This search looked among 13 crystals of two elements for one with a longitudinal speed of sound of 4.25 km/s, within 0.10 km/s. Candidates were calculated one after another using MACE-MPA-0 in MACE 0.3.16. The mean nearest-neighbour distance of each candidate was known from earlier calculations and is listed below.

| candidate | structure | mean nearest-neighbour distance (Å) |
|---|---|---|
| Li2S | antifluorite | 2.48 |
| WP | WC type | 2.46 |
| InTe | rock salt | 3.15 |
| SnO2 | Pbca | 2.07 |
| Ba2O3 | I4_1md | 2.21 |
| NaAs | P4/mmm | 3.00 |
| Mg3Ag | Immm | 2.86 |
| PtBi | NiAs type | 2.85 |
| Co9Cu | Amm2 | 2.48 |
| InNi2 | C2/m | 2.50 |
| NaIn2 | I4/mmm | 3.32 |
| PtRh2 | R32 | 2.72 |
| PtAs2 | Pa-3 | 2.47 |

For crystals of two elements, earlier results indicated that the longitudinal speed of sound is mostly lower where the mean nearest-neighbour distance is larger. This was used to pick candidates.

The search began with NaIn2, whose longitudinal speed of sound came out as 2.60 km/s. This was too low, so a crystal with a smaller mean nearest-neighbour distance came next: Mg3Ag, with a mean nearest-neighbour distance of 2.86 Å. It gave 4.21 km/s. This crystal met the target of 4.25 km/s and was therefore the one sought.